# Adjusting biaxial strain in the (0001) plane to reach a target band gap for Si3N4 (P31c)

At which biaxial strain in the (0001) plane does the band gap of Si3N4 (P31c) come to 6.48 eV within 0.03 eV? This was determined from a series of HSE06 calculations performed with VASP. Prior to these calculations, the geometries were optimised with PBEsol. Runs are available at -3, -2, -1 and 0 % and at no other settings.

The first run, at 0 %, gives 6.10 eV. Since the first run was made at an extreme setting and the value obtained was too low, the remaining settings all lie on one side. Of these, −1 % is the next, and it gives 6.29 eV.

A straight line through the last two runs reaches the target at about −2.0 %. The nearest available setting is −2 %, which gives 6.48 eV. With the target of 6.48 eV now matched within the tolerance, the search ends after three runs.